Screening of crystals of space group Fmmm for a given Fermi velocity

Among 14 crystals of space group Fmmm, we seek one with a Fermi velocity of 3.381 ×10⁵ m/s within 0.200 ×10⁵ m/s. The calculations use PBE as implemented in VASP, one candidate at a time.

Each candidate is listed with its known mean atomic mass.

| candidate | mean atomic mass (u) |
|---|---|
| Fe2Co | 56.87 |
| Fe2Pd | 72.70 |
| TaMo2 | 124.28 |
| FeMo2 | 82.58 |
| Ta2Mo | 152.62 |
| AgW2 | 158.52 |
| Fe2Ru | 70.92 |
| TaNb2 | 122.25 |
| ZrTa2 | 151.04 |
| TaW2 | 182.88 |
| NbW2 | 153.53 |
| TiMo2 | 79.92 |
| W2Mo | 154.54 |
| ZrNb2 | 92.35 |

Among crystals of space group Fmmm, those with a higher mean atomic mass mostly have a higher Fermi velocity, according to earlier results. The search uses this trend.

AgW2 is calculated first. The result is 4.983 ×10⁵ m/s.

The result is too high. We therefore pick a crystal with a lower mean atomic mass: TaNb2, at 122.25 u. It gives 4.645 ×10⁵ m/s.

Since the value is above the target, we try ZrNb2, with a lower mean atomic mass of 92.35 u. This gives 3.989 ×10⁵ m/s.

A straight line through the last two results puts the target at a mean atomic mass of about 64.64 u. Among the remaining candidates, Fe2Ru comes nearest, at 70.92 u. It gives 3.334 ×10⁵ m/s.

This crystal is therefore the one sought, and the search ends.